# Which of the crystals that contain nitrogen has the wanted mean nearest-neighbour distance

We look for a crystal with a mean nearest-neighbour distance of 2.03 Å, allowing 0.02 Å. There are 14 candidates, all crystals that contain nitrogen. The calculations use WC in SIESTA, one candidate at a time. For every candidate, the mean atomic mass is already available:

```
candidate          mean atomic mass (u)
ZrHf2TiN4 (I-4m2)                  69.0
ZrNb5N6 (Cmmm)                     53.3
Hf3Si3N8 (Pm)                      52.3
TiNb7N8 (P2/m)                     50.6
TiMo3N4 (P2/m)                     49.0
Zr3Si3N8 (Pm)                      33.6
HfCdN2 (I4_1/amd)                  79.7
Al4In2As3N3 (Cm)                   50.4
ScAlIn2N4 (Cm)                     44.7
Sc2GaN3 (Immm)                     33.6
Ge3N2O3 (Cmc2_1)                   36.7
InN (zinc blende)                  64.4
TaMo7N8 (P3m1)                     60.3
HfTaVN3 (P3m1)                     75.4
```

We choose by mean atomic mass. For crystals that contain nitrogen, a higher mean atomic mass has mostly gone with a larger mean nearest-neighbour distance.

We begin with HfCdN2 and get 2.21 Å. Above the target. The next candidate, TaMo7N8, has a lower mean atomic mass of 60.3 u. It gives 2.16 Å. The value is too high. A lower mean atomic mass should help, so we try TiMo3N4 (49.0 u). It gives 2.15 Å. This is too high, so we need a lower mean atomic mass. Ge3N2O3 has 36.7 u. Its result is 1.89 Å. A linear estimate from the last two results gives a mean atomic mass of about 43.3 u. The closest remaining candidate is ScAlIn2N4 (44.7 u). Its result is 2.02 Å. This crystal matches the target. The search ends.